Target ionisation energy: a search over sheets that contain bismuth

The aim is to find, among 10 sheets that contain bismuth, one with an ionisation energy of 7.72 eV (tolerance 0.10 eV). Each candidate is calculated in turn with HSE06@PBE in GPAW. Structures were relaxed beforehand with r2SCAN+D3(BJ).

The table lists the band gap of each candidate, taken from earlier calculations.

| candidate | form | band gap (eV) |
|---|---|---|
| Bi2TeSe2 | 3 layers | 1.25 |
| Bi3SbTe6 | 2 layers | 0.92 |
| BiSbTeSe2 | 3 layers | 1.05 |
| Bi2Te3 | single layer | 1.45 |
| BiBrO | 3 layers | 3.10 |
| AgBiCl2O | single layer | 2.58 |
| BiSb3Se6 | single layer | 1.08 |
| Bi2Sb2Te5Se | 2 layers | 0.77 |
| Bi2BrClO2 | 2 layers | 3.33 |
| Bi2S3 | parallel, S over a deeper S | 1.42 |

Among sheets that contain bismuth, a larger band gap has mostly gone with a higher ionisation energy in earlier results. The choice follows this. We start with BiSb3Se6, which gives 5.78 eV. Too low. Next is BiBrO, with the larger band gap of 3.10 eV, giving 7.75 eV. This lies close enough to the target of 7.72 eV, which makes this crystal the answer.